The aim is to find, among 11 crystals that contain indium, one whose effective hole mass comes to 0.39 mₑ, within 0.02 mₑ. I ran r2SCAN+rVV10 in the unnamed code for one candidate at a time.

Each candidate's band gap is known from earlier calculations and is given in the following table.

| candidate | structure | band gap (eV) |
|---|---|---|
| YScInN3 | I4mm | 1.0 |
| AlInS3 | R3c | 2.3 |
| Y7ScIn4N12 | I4/mmm | 0.6 |
| In4Se3S | R3m | 0.8 |
| Al2Ga3InN6 | P31m | 2.6 |
| ScInTe3 | Cmc2_1 | 0.7 |
| InGeBi3Se7 | P3m1 | 0.8 |
| Y3GaInN5 | R3m | 1.6 |
| In6TeSe3S2 | Cm | 1.0 |
| In6Se5S | Cm | 0.9 |
| In4Se3S | P3m1 | 0.9 |

Among crystals that contain indium, the earlier calculations mostly pair a larger band gap with a larger effective hole mass. I applied this rule only to crystals that contain indium when choosing the next candidate.

The first candidate was Y7ScIn4N12. Its effective hole mass came out as 0.36 mₑ. That is too low, so I moved to a crystal with a larger band gap: ScInTe3, at 0.7 eV. It gave 0.40 mₑ. That matches the target of 0.39 mₑ within the tolerance, which makes this crystal the one sought. The search took two runs.